Finding the strain along [010] under uniaxial stress at which Mg2SiGeN4 (Pc) reaches a target uniaxial stress

The task is to find the strain along [010] under uniaxial stress at which Mg2SiGeN4 (Pc) has a uniaxial stress of -3.435 GPa, to within 0.300 GPa. Calculations with PBE, performed in VASP, provide the answer. Each run must use one of the following settings: -1.5, -0.75, +0.75 and +1.5 %.

The run at -0.75 % serves as a starting point and gives -1.656 GPa.

It is known that more stretching needs more tensile stress. With the present value too high, the search therefore continues with -1.5 %, and the result is -3.287 GPa. This result lies within the tolerance of the target, and the search ends here.